Search for the biaxial strain in the (11-20) plane that brings the mean nearest-neighbour distance of AlP (wurtzite) to 2.3751 Å, within 0.0020 Å. The values are calculated with WC in SIESTA. Runs can be made only at -3.6, -2.4, -1.2 and 0 %. Settings in between cannot be run.

First run: -3.6 %, giving 2.3350 Å. Because stretching a crystal usually moves its atoms apart and the current value is too low, the next setting to try is -2.4 %. This yields 2.3468 Å. Draw a straight line through the last two results. It meets the target at roughly +0.5 %. Next run: 0 %, giving 2.3765 Å. The result is close enough to the target 2.3751 Å. No further run is needed.

The table lists all runs described above, in the order they were made.

\begin{tabular}{lr}
\hline
strain (\%) & mean nearest-neighbour distance (Å) \\
\hline
-3.6 & 2.3350 \\
-2.4 & 2.3468 \\
0 & 2.3765 \\
\hline
\end{tabular}